A screen of crystals of space group P3m1 for a target Young's modulus

This entry searches 11 crystals of space group P3m1 for a Young's modulus of 30.59 GPa. A deviation of 2.00 GPa is accepted. Each candidate is calculated in turn with r2SCAN+D3(BJ) in GPAW 26.7.0.

Earlier calculations give the volume per atom of each candidate. The table lists these values.

| candidate | volume per atom (Å³) |
|---|---|
| AlGaInAs3 | 24.35 |
| AlGaIn2Te4 | 33.13 |
| ZnCdTe2 | 30.99 |
| Al4Se3S | 24.11 |
| ZnHg2Te2S | 29.45 |
| Zn4TeS3 | 21.19 |
| HfSeS | 23.62 |
| SnSeS | 24.50 |
| Zn3HgSe2S2 | 22.29 |
| Ga2TeSe | 27.40 |
| LaInTe3 | 38.09 |

This search draws on earlier results for crystals of space group P3m1. In those, the Young's modulus was mostly lower when the volume per atom was larger. The next candidate is chosen accordingly.

The calculation for ZnHg2Te2S comes first. Its Young's modulus is 33.94 GPa.

The value is too high. The search moves to a larger volume per atom. For ZnCdTe2, with 30.99 Å³, the result is 48.32 GPa.

The step to ZnCdTe2 went the wrong way. The rule of thumb does not always hold. The volume per atom is one factor among others. A result above the target calls for a crystal with a larger volume per atom. The next candidate, AlGaIn2Te4 (33.13 Å³), gives 36.63 GPa.

The target is lower. Hence LaInTe3 is tried, whose volume per atom is larger at 38.09 Å³. Its value is 31.54 GPa.

This crystal meets the target of 30.59 GPa. The search ends here.